This section searches for the pressure that gives V (bcc) a volume per atom of 12.602 Å³, within 0.030 Å³, using PBEsol in SIESTA. The available settings are 0, 2.5, 5, 7.5 and 10 GPa. Calculations at any other setting cannot be requested.

The search begins with a run at 0 GPa, which gives 13.051 Å³. The current value is too high. Since pressure lowers the volume per atom, the next setting has to lie on the side that corrects this, which is 2.5 GPa. It gives 12.890 Å³. Fitting a straight line to the last two runs places the target at about 7.0 GPa. We take 7.5 GPa, the nearest available setting, which yields 12.609 Å³. Since this is close enough to 12.602 Å³, within the tolerance, no further runs are needed. The search took three runs in total.

All runs described so far are summarized below, listed in the order they were performed.

```
pressure (GPa)  volume per atom (Å³)
0                             13.051
2.5                           12.890
7.5                           12.609
```